Calculations with PBEsol in VASP 6.6.1 tell us at which strain along [001] under uniaxial stress the mean nearest-neighbour distance of CoNi3Si8 (Pmmm) equals 2.3146 Å within 0.0005 Å. The available runs use 0, +1.2, +2.4 and +3.6 %, and nothing lies in between.

At 0 %, the first calculation yields 2.3041 Å. The current result is too low. Since stretching a crystal usually moves its atoms apart, the next run moves to +1.2 %, which gives 2.3090 Å. From a straight line through the last two points, the target lies at about +2.6 %. The nearest setting, +2.4 %, gives 2.3127 Å. We continue in the same direction to +3.6 %, since the last step did not go far enough. The result is 2.3146 Å. This lies within the tolerance, so the search stops after four runs.